**Tuning the density of ZnIn2O4 (spinel) by strain along [001] under uniaxial stress**

For ZnIn2O4 (spinel), the density should reach 6.463 g/cm³, give or take 0.004 g/cm³. The setting varied is the strain along [001] under uniaxial stress, and each run uses PBE in VASP. Runs are available only at the following settings: -2.4, -1.2, 0, +1.2 and +2.4 %.

The first run, at +2.4 %, gives 6.378 g/cm³. So far the result is too low. It is known that stretching a crystal usually lowers its density, which points the search toward +1.2 %. That run gives 6.402 g/cm³. The last two runs, joined by a straight line, give an estimate of about −1.8 %. The next run therefore goes to −2.4 %, the nearest available setting, giving 6.471 g/cm³.

The target sits between what −2.4 % and +1.2 % give, so the run at 0 % comes next and yields 6.426 g/cm³. The target lies between the results at −2.4 % and 0 %, so the next run is at −1.2 %, between the two. It gives 6.449 g/cm³. Here the search runs out of settings. The result for −2.4 % and the result for −1.2 % sit on either side of 6.463 g/cm³, but neither is within the tolerance. Of the two, −2.4 % comes closest with 6.471 g/cm³. Joining the two results with a straight line reaches 6.463 g/cm³ near −2.0 %.

All runs from this section are collected below, in the order in which they were made.

| strain (%) | density (g/cm³) |
|---|---|
| 2.4 | 6.378 |
| 1.2 | 6.402 |
| −2.4 | 6.471 |
| 0 | 6.426 |
| −1.2 | 6.449 |